# Which of the crystals of four elements meets a set elastic constant C12

Among 15 crystals of four elements, we look for an elastic constant C12 of 44.96 GPa within 5.00 GPa. Candidates are run one after another with PET-OMat-S in UPET.

Below, each candidate is listed with its volume per atom from earlier calculations.

```json
[
  {"candidate": "SrZrPI", "structure": "R3m", "volume per atom (Å³)": 27.541},
  {"candidate": "Ti2TaAl12Mo", "structure": "P4/mmm", "volume per atom (Å³)": 15.648},
  {"candidate": "Cu2AuPdSn2", "structure": "I4mm", "volume per atom (Å³)": 17.957},
  {"candidate": "HfTiNbN3", "structure": "I4mm", "volume per atom (Å³)": 10.916},
  {"candidate": "CaFeSbF", "structure": "P4/nmm", "volume per atom (Å³)": 18.177},
  {"candidate": "HfTi4CN4", "structure": "R3m", "volume per atom (Å³)": 10.191},
  {"candidate": "VIn2CS", "structure": "P-6m2", "volume per atom (Å³)": 19.329},
  {"candidate": "Ga2In5As3P4", "structure": "R3m", "volume per atom (Å³)": 26.202},
  {"candidate": "ScV2BrN2", "structure": "P-6m2", "volume per atom (Å³)": 13.281},
  {"candidate": "Al2InSb2As", "structure": "I-4m2", "volume per atom (Å³)": 29.713},
  {"candidate": "Al4BSb2As3", "structure": "R3m", "volume per atom (Å³)": 24.253},
  {"candidate": "Y3Sc2InN6", "structure": "P3m1", "volume per atom (Å³)": 13.358},
  {"candidate": "TiWMoC2", "structure": "R3m", "volume per atom (Å³)": 11.833},
  {"candidate": "Sr2VMnO6", "structure": "P4/mmm", "volume per atom (Å³)": 12.030},
  {"candidate": "ZnCd4TeS4", "structure": "I-4m2", "volume per atom (Å³)": 26.666}
]
```

The choice is guided by earlier results for crystals of four elements: where the volume per atom is larger, the elastic constant C12 is mostly lower.

For Al2InSb2As, the first candidate, the result is 22.09 GPa.

Too low. Moving to a smaller volume per atom, we try ZnCd4TeS4 (26.666 Å³) and get 27.78 GPa.

The linear estimate from the last two results is a volume per atom of about 17.466 Å³. Cu2AuPdSn2, with 17.957 Å³, is nearest among those left and gives 77.98 GPa.

A linear estimate based on the last two results gives a volume per atom of about 23.686 Å³. Of the remaining crystals, Al4BSb2As3 is closest at 24.253 Å³, and its result is 38.11 GPa.

The value lies below the target. Next is VIn2CS, whose volume per atom of 19.329 Å³ is smaller, and it gives 73.50 GPa.

The search ends without a match. Going by the results so far and the rule that guided the search, the wanted crystal should have a volume per atom between 19.329 Å³ and 24.253 Å³, but none of the untried candidates falls in that range. The closest result came from Al4BSb2As3, at 38.11 GPa.